Among 11 crystals that contain oxygen, is there one whose maximum atomic spin moment comes to 1.516 μB, within 0.100 μB? The maximum atomic spin moment of each candidate is worked out in turn, using LDA in CP2K 2026.2. The structures used here come from an earlier relaxation with PBEsol, a different method from the one used for the values.

Here are the candidates alongside their density of states near the Fermi level, as found in earlier calculations.

\begin{tabular}{lrr}
\hline
candidate & structure & DOS within 0.2 eV of the Fermi level (states/eV per atom) \\
\hline
MgCoO2 & P4/mmm & 0.724 \\
CoH2O2 & Cm & 0.497 \\
CrCoBi2O6 & P4mm & 1.024 \\
MnInO3 & P6\_3/mmc & 0.183 \\
TiCr3O6 & R3 & 0.385 \\
V2SeO2 & I4\_1md & 0.885 \\
Mn3InO6 & R3 & 0.313 \\
MnCoO3 & R-3 & 0.681 \\
Cu2SiGeO6 & R3 & 0.595 \\
LaMnPO & P4/nmm & 0.556 \\
MgCuGeSnO6 & R3 & 0.405 \\
\hline
\end{tabular}

The choice is guided by what earlier results show for crystals that contain oxygen: those with a higher density of states near the Fermi level mostly have a smaller maximum atomic spin moment.

The search opens with CoH2O2, and the result is 2.621 μB. The last result is too high. Going to a higher density of states near the Fermi level means MnCoO3, with 0.681 states/eV per atom, and its result is 2.909 μB. The result for MnCoO3 is further from the target than before, against the rule of thumb, which means the density of states near the Fermi level does not tell the whole story. The search goes on regardless. To bring the value down, the next choice has a higher density of states near the Fermi level: V2SeO2, at 0.885 states/eV per atom, giving 1.220 μB. That is too low, so the next candidate should have a lower density of states near the Fermi level: MgCoO2, with 0.724 states/eV per atom. It gives 1.537 μB. This is the crystal being sought, so the search ends here.